## Target effective electron mass: a search among crystals of four elements

Target: an effective electron mass of 0.45 mₑ, within 0.02 mₑ, among 10 crystals of four elements. Candidates are calculated sequentially with PBEsol in VASP 6.6.1. The candidates and their minimum direct gap, as found in earlier calculations, are as follows.

```
candidate   structure  minimum direct gap (eV)
YScAl2N4       P4/mmm                    0.366
Y3Al4GaO12         R3                    3.664
NaCuH2O2           C2                    2.267
HfPt2SnS8        C2/m                    0.827
Zr2GeSnO8        Pmm2                    0.957
Al6Sb3As2P         Pm                    0.501
Zn4CdTeSe4       Imm2                    0.658
AlGa3In2N6       P31m                    1.231
MgZnCdTe3      P6_3mc                    0.957
CsNaTa2O6        Amm2                    2.520
```

The choice of candidate is guided by earlier results for crystals of four elements: in these, the minimum direct gap and effective electron mass mostly rise together, so a larger minimum direct gap points to a larger effective electron mass. We begin with Y3Al4GaO12, which gives 0.50 mₑ. The result lies above the target. We therefore move to a smaller minimum direct gap and try CsNaTa2O6 (2.520 eV), which gives 0.46 mₑ. This crystal meets the target of 0.45 mₑ, which concludes the search after two runs.